This example shows how to search 8 crystals of space group I4/mmm that contain fluorine for a formation energy of -2.2480 eV/atom, to within 0.0100 eV/atom, by calculating the formation energy of one candidate at a time with PBE in VASP 6.6.1.

For every candidate we already know the mean atomic mass, as shown in the following table.

```
candidate	mean atomic mass (u)
Sr2CaMgF8	32.63
Cs2CuF4	57.91
Cs2AgF4	64.24
Na3ScI4F2	65.95
Na3ScCl4F2	29.37
Li3ScCl4F2	24.56
Na3ScBr4F2	47.15
Cs2NaAgF6	51.07
```

In earlier results for crystals of space group I4/mmm that contain fluorine, the mean atomic mass and the formation energy mostly rise together, with a higher mean atomic mass going with a higher formation energy. This tells us which candidate to pick.

1. First, Sr2CaMgF8: the calculation gives -3.7373 eV/atom.
2. The result is below the target, so the next candidate should have a higher mean atomic mass. We choose Na3ScI4F2, with 65.95 u, and get -1.9043 eV/atom.
3. Fitting a straight line to the last two results, we expect the target near a mean atomic mass of 59.70 u. We try Cs2CuF4, the nearest remaining candidate at 57.91 u, and get -2.2481 eV/atom.

That is close enough to the target of -2.2480 eV/atom, so the search ends with this crystal.